## On the pressure required for a given lattice parameter a of Sr3Hf2O7 (I4/mmm)

This section seeks the pressure that brings the lattice parameter a of Sr3Hf2O7 (I4/mmm) to 4.071 Å within 0.002 Å, using a series of r2SCAN calculations in VASP. The set of settings at which calculations were possible is limited to 0, 1.5, 3, 4.5 and 6 GPa.

The search begins at 0 GPa, where the value obtained is 4.095 Å. Given that the present result is too high, and given that pressure usually shortens the lattice parameters, the appropriate next setting is 1.5 GPa. It gives 4.082 Å. The last two results, joined by a straight line, indicate a setting of about 2.8 GPa. The next run uses the closest available value, 3 GPa, and gives 4.070 Å. The target is thus reached within the tolerance, and the search ends here.